To locate the biaxial strain in the (0001) plane that brings the maximum zone-centre phonon frequency without LO shift of InN (wurtzite) to 546.4 cm⁻¹ (tolerance 1.0 cm⁻¹), we carried out a series of PET-OMAD-S calculations with UPET 0.3.1. Calculations are available only at the following settings: -0.75, 0, +0.75 and +1.5 %.

We began at −0.75 %, which yields 563.0 cm⁻¹. A value above the target at the limiting setting restricted the search to the settings on the opposite side. Accordingly, 0 % was chosen for the second run, and it gave 553.9 cm⁻¹. A linear estimate from the last two results places the target near +0.62 %. At the closest available setting, +0.75 %, we obtain 546.1 cm⁻¹. The tolerance is thus satisfied, and the search terminates after three runs.